### Finding the pressure that gives CaCuO2 (P4/mmm) the wanted Drude plasma energy

At what pressure does the Drude plasma energy of CaCuO2 (P4/mmm) come to 4.34 eV, within 0.02 eV? This is settled by calculations with the unnamed code using PBEsol. It should be kept in mind that the available settings are limited to 0, 5, 10 and 20 GPa.

The opening run is made at 20 GPa and returns 4.65 eV. A value that is too high at the very end of the range leaves only the settings on one side to be tried, and the search accordingly moved to 10 GPa, where the result was 4.52 eV. The last two results, joined by a straight line, point to a setting of about -3.8 GPa. The nearest one, 0 GPa, gives 4.35 eV. As this result falls within the tolerance around the target of 4.34 eV, the search stopped at this point.

Each of the calculations discussed above is listed in the table that follows, in the order in which it was run.

```
pressure (GPa),Drude plasma energy (eV)
20,4.65
10,4.52
0,4.35
```